Target: a Young's modulus of 79.42 GPa, with a tolerance of 10.00 GPa, from a pool of 15 crystals that contain gallium. We calculate candidates one by one with PET-OMat-S in UPET 0.3.1. Earlier calculations give the formation energy of each candidate. The table below lists them.

```
candidate       structure  formation energy (eV/atom)
GaIn4P5               R3m                     -0.2490
Sc2AlGaN4            C2/m                     -1.2529
YSc2Ga2InN6            Cm                     -0.8453
Sc6AlGaC2          P4/mmm                     -0.6535
GaInP2              P-4m2                     -0.3045
Sc2AlGaN4              Cm                     -1.2335
AlGa4InSb6             Cm                     -0.1294
AlGa2As2N              Pm                     -0.3043
CaGaCuP2            I-4m2                     -0.5009
GaCuSi       half-Heusler                      0.1099
Ga2B2Sb3P            Fmm2                      0.1790
Sc2AlGa2N5            R3m                     -0.9987
GaN           zinc blende                     -0.5160
Al2GaIn3As6            Pm                     -0.3094
Y2AlGaPd8            Cmmm                     -0.8050
```

We can use what is known for crystals that contain gallium. In earlier results, those with a higher formation energy mostly had a lower Young's modulus, so that is how we pick.

The first candidate is Sc6AlGaC2, and its Young's modulus comes out as 191.26 GPa. That is too high, so the next pick has a higher formation energy: AlGa4InSb6, at -0.1294 eV/atom. It gives 63.86 GPa. The linear estimate from the last two results is a formation energy of about -0.1934 eV/atom. Of those left, GaIn4P5 is nearest at -0.2490 eV/atom: 83.69 GPa. That matches the target 79.42 GPa within the tolerance, so this is the crystal we wanted.